Picking one of the films that contain tungsten by its surface energy

We have 11 films that contain tungsten. We want one with a surface energy of 0.9 J/m², give or take 0.1 J/m². Each candidate is calculated separately with PET-OMAD-S in UPET 0.3.1. Here is the mean nearest-neighbour distance of each candidate. We know these from earlier calculations.

```
candidate       crystal structure   film  mean nearest-neighbour distance (Å)
ZrTiW2C4(010)                C2/m  6.2 Å                                 2.07
W3Si5Ge(100)                 Fmm2  9.1 Å                                 2.54
V2WGe6(001)                  C222  6.6 Å                                 2.59
VWO4(010)                    Cmmm  6.7 Å                                 1.88
Sr2ZnWO6(010)              P2_1/c  5.7 Å                                 1.94
Nb2WCN2(11-20)               P3m1  5.9 Å                                 2.08
WC(001)                      Cmcm  7.4 Å                                 2.03
TiW2(100)                    Fmmm  6.3 Å                                 2.62
NbW2(100)                  I4/mmm  6.4 Å                                 2.61
NbWSi2Ge2(010)                 Cm  4.9 Å                                 2.56
W3Mo(010)                  P2_1/m  6.7 Å                                 2.67
```

For films that contain tungsten, a larger mean nearest-neighbour distance mostly goes with a higher surface energy. That is what earlier results show. So it guides which candidate we pick.

Take TiW2(100) first. It gives 3.3 J/m². Above target. We go to VWO4(010), with its smaller mean nearest-neighbour distance of 1.88 Å, and get 0.9 J/m². This is close enough to 0.9 J/m². So this crystal is the one we wanted.